Among 14 crystals of space group I-42m that contain tin, we look for a volume per atom of 23.885 Å³ within 0.900 Å³. Candidates are run one after another, with SevenNet-0 in SevenNet. The table lists the known mean atomic mass of every candidate.

```
candidate   mean atomic mass (u)
Cu2HgSnS4                   71.8
FeCu2SnS4                   53.7
NaLaSn2O6                   49.5
LiLaSn2O6                   47.9
Si3Ge4Sn                    61.7
CdCu2SnSe4                  84.3
Cu2ZnSnSe4                  78.4
ZrSn3O8                     47.9
Tl2CdSnTe4                 143.8
KLaSn2O6                    51.1
InAgSn2O6                   55.6
SrAl2SnO6                   35.6
CoAg2SnS4                   65.2
Ag2HgSnTe4                 130.7
```

Among crystals of space group I-42m that contain tin, mean atomic mass and volume per atom mostly rise together: a higher mean atomic mass tends to mean a larger volume per atom. This guides our choice. The search begins with InAgSn2O6. The result is 12.867 Å³. The value is below the target. We move to a higher mean atomic mass and try CdCu2SnSe4 (84.3 u), which gives 25.360 Å³. From the last two results, a straight line gives about 80.9 u for the mean atomic mass. We take Cu2ZnSnSe4 (78.4 u) and get 23.908 Å³. This crystal is the one we were looking for.